**Finding the right density among crystals of space group I4/mmm**

This search goes through 8 crystals of space group I4/mmm looking for a density of 7.402 g/cm³ (tolerance 0.200 g/cm³). Each candidate is calculated on its own, using PBE in the unnamed plane-wave code.

We already have the mean atomic mass for all candidates, listed here:

\begin{tabular}{lr}
\hline
candidate & mean atomic mass (u) \\
\hline
Mn & 54.94 \\
Sb3O & 95.32 \\
Ga2Ge & 70.69 \\
SiC3 & 16.03 \\
Al2Si & 27.35 \\
Ti2WSi4 & 55.99 \\
RbFe2As2 & 69.40 \\
SnPb3Se4 & 132.02 \\
\hline
\end{tabular}

In earlier results for crystals of space group I4/mmm, those with a higher mean atomic mass mostly showed a higher density. So we lean on the mean atomic mass when choosing.

Ti2WSi4 goes first and gives 6.575 g/cm³. That falls short. Trying a higher mean atomic mass with Ga2Ge (70.69 u) gives 6.123 g/cm³. That went the wrong way for Ga2Ge. Mean atomic mass clearly isn't the whole story, but the search goes on. Since that is too low, we pick a crystal with a higher mean atomic mass, namely Sb3O at 95.32 u. It gives 7.094 g/cm³. Too low, so we chose SnPb3Se4, with a higher mean atomic mass of 132.02 u. It gives 7.425 g/cm³. That matches 7.402 g/cm³ within the tolerance, so this is our crystal.